We looked for the share of N replaced by C at which the density of NbN (NiAs type) comes to 8.338 g/cm³, allowing a tolerance of 0.030 g/cm³. Each run used PET-OMAD-S in UPET 0.3.1. Bear in mind that we can only look at 0, 33.3, 66.7, 83.3 and 100 %, since those are the settings for which runs can be done here.

The search begins at 0 %, which gives 8.495 g/cm³. The first run sat at one end of the available settings and its value came out too high. That leaves only the settings on one side, so the next run uses 33.3 %, which gives 8.337 g/cm³. The run at 33.3 % gives 8.337 g/cm³, which lies within tolerance of the target, so the search stops after two runs.